This workflow looks for the biaxial strain in its plane that brings the ionisation energy of ZrHfSnSe6 (single layer) to 5.7 eV, with a tolerance of 0.1 eV. The calculations use PBEsol in GPAW 26.7.0. Runs are available only at the following settings: 0, +1.5, +3 and +4.5 %.

Starting at +4.5 %, the calculation returns 6.1 eV.

With the first run at the edge of the available settings already too high, the search can only continue in one direction. It proceeds to +3 %, where the result is 6.0 eV.

This is closer, but the target has not yet been reached. The next run continues in the same direction, at +1.5 %, and gives 5.9 eV.

Since the result moved toward the target but fell short, the next setting is 0 %, further in the same direction. It gives 5.7 eV.

The search is complete after four runs, because this value is within the tolerance.